### The defect formation energy of aluminium vacancies and the search for a wanted value

The task is to find one of 10 aluminium vacancies whose defect formation energy is 3.04 eV, within 0.50 eV. The defect formation energy is obtained from calculations with PBEsol in VASP, made for a single candidate at a time.

For each of the candidates, the outward shift of the neighbours has been determined in previous calculations. The values are as follows.

| candidate | crystal structure | defect | mean outward shift of neighbours (Å) |
|---|---|---|---|
| TiNbAl6 | C2/m | Al vacancy (next to 8 Al, 3 Nb and 1 Ti), cell of 23 atoms | -0.05 |
| Al2Mo3C | P4_132 | Al vacancy, cell of 23 atoms | -0.04 |
| TaAlO4 | C2/m | Al vacancy, cell of 35 atoms | 0.14 |
| TiAl6W | Cmmm | Al vacancy (site 3 of 3), cell of 31 atoms | -0.02 |
| Ti2AlNi2Sb | R3m | Al vacancy, cell of 23 atoms | 0.05 |
| AlSb | zinc blende | Al vacancy, cell of 31 atoms | -0.29 |
| Y3Al2InN6 | P31m | Al vacancy, cell of 35 atoms | 0.38 |
| Al5CuMo2 | P4/mmm | Al vacancy (next to 6 Al, 2 Cu and 4 Mo), cell of 31 atoms | -0.05 |
| KAlSiO4 | P6_3 | Al vacancy, cell of 41 atoms | 0.28 |
| Ti3TaAl8 | Imm2 | Al vacancy (site 4 of 8), cell of 23 atoms | -0.04 |

Previous calculations on aluminium vacancies indicate that the defect formation energy is mostly higher where the outward shift of the neighbours is larger. This relation, limited to aluminium vacancies, is used to choose the next candidate.

The first candidate is the Al vacancy in KAlSiO4, whose defect formation energy comes out as 13.35 eV. This is too high, so a crystal with a smaller outward shift of the neighbours comes next: the Al vacancy in TiNbAl6, whose outward shift of the neighbours is -0.05 Å. It gives 2.87 eV. The value lies within the tolerance, so this is the crystal the search was meant to find.